## How to set the pressure so that NiRuSi4 (R-3m) reaches a chosen lattice parameter a

We want the pressure at which NiRuSi4 (R-3m) has a lattice parameter a of 3.903 Å, give or take 0.004 Å. The runs below use MACE-MPA-0 in MACE 0.3.16. You can't pick an arbitrary value here. Runs are possible only at 0, 2.5, 5 and 7.5 GPa.

I started at 0 GPa, which gives 3.932 Å. At this point the result is too high. The physics helps here: pressure usually shortens the lattice parameters. So 5 GPa is the sensible next step, and it returns 3.882 Å. A linear estimate from the last two runs says about 2.9 GPa. So the next run is at 2.5 GPa, the nearest available, giving 3.906 Å. The result is within the tolerance around the target, which ends the search after three runs.